The question addressed here is which pressure yields a lattice parameter a of 4.322 Å for SnSbCl (P3m1), within 0.010 Å. It is answered by PBE+D3(BJ) calculations in Quantum ESPRESSO. The set of settings for which runs are possible is limited to 0, 2, 4 and 6 GPa.

At 0 GPa, a value of 4.344 Å is obtained. The last value was found to be too high. This points to the side of 2 GPa, because pressure usually shortens the lattice parameters, and a value of 4.286 Å was obtained with that setting. The results for 0 GPa and 2 GPa, two adjacent settings, lie on either side of 4.322 Å, and both lie outside the tolerance. 0 GPa gives the closest value, 4.344 Å. A linear estimate between the two results places the target at about 0.8 GPa.